Calculations with PBE in VASP, made one candidate at a time, are used to find which of 14 crystals that contain hydrogen reaches a volume per atom of 13.98 Å³, within 0.80 Å³.

The mean atomic mass of each candidate is already known, and is listed below.

| candidate | structure | mean atomic mass (u) |
|---|---|---|
| Ca3GeBiH4 | P6/mmm | 45.10 |
| BeH2 | C2/c | 3.68 |
| BeH2 | Immm | 3.68 |
| MgH2 | P2/m | 8.77 |
| BaH2 | CdI2 type | 46.45 |
| CuOsH6 | Fm-3m | 32.48 |
| SnH2 | I4_1/amd | 40.24 |
| Bi3H | P6_3/mmc | 156.99 |
| Ta4H3 | Im-3m | 103.83 |
| Ge2H | P6_3/mmc | 48.76 |
| LaH | Immm | 69.96 |
| HgPbH4 | F-43m | 68.64 |
| NaH3 | R-3m | 6.50 |
| TiH3 | Im-3m | 12.72 |

Among crystals that contain hydrogen, a higher mean atomic mass has usually gone hand in hand with a larger volume per atom. That pattern steers the search.

For Ca3GeBiH4, the first crystal calculated, the volume per atom is 25.11 Å³.

That is too high, so the next candidate should have a lower mean atomic mass: BeH2 (C2/c), with 3.68 u. It gives 6.28 Å³.

A straight line through the last two results puts the target at a mean atomic mass of about 20.62 u. The nearest of the remaining candidates is TiH3, at 12.72 u, and it gives 6.44 Å³.

To bring the value up, the next choice has a higher mean atomic mass: SnH2, at 40.24 u, giving 14.22 Å³.

This is the crystal being sought, so the search ends here.